Search for the biaxial strain in the (100) plane at which Cr2AlAs (P2_1) reaches a target in-plane stress

Which biaxial strain in the (100) plane gives Cr2AlAs (P2_1) an in-plane stress of −7.51 GPa, within 1.00 GPa? This is determined with PBEsol in VASP 6.6.1. Calculations can be run at -3, -1.5, +1.5 and +3 % only.

First run at +3 %: 7.18 GPa.

The value so far is too high. Since more stretching needs more tensile stress, the next run uses −1.5 %, which gives −4.71 GPa.

A linear estimate through the last two results gives about −2.6 %. Nearest available is −3 %: −9.90 GPa.

No setting meets the tolerance. The target of −7.51 GPa lies between the results for the neighbouring settings −3 % and −1.5 %, but neither is close enough. The closer is −3 %, with −9.90 GPa. A straight line between the two reaches the target at about −2.3 %.